The aim was to identify the share of Lu replaced by In at which LuAlO3 (R3c) has an effective electron mass of 0.44 mₑ, within 0.01 mₑ. To this end, PBEsol calculations were carried out with VASP. Only the settings 25, 50, 75 and 100 % could be sampled in the calculations.

The search was started at 50 %, where 0.35 mₑ was found. The value was too low. To establish the direction of the change, a further run was carried out at 25 %, which gave 0.44 mₑ. The condition is fulfilled at 25 %, where 0.44 mₑ was found. In total, two runs were required.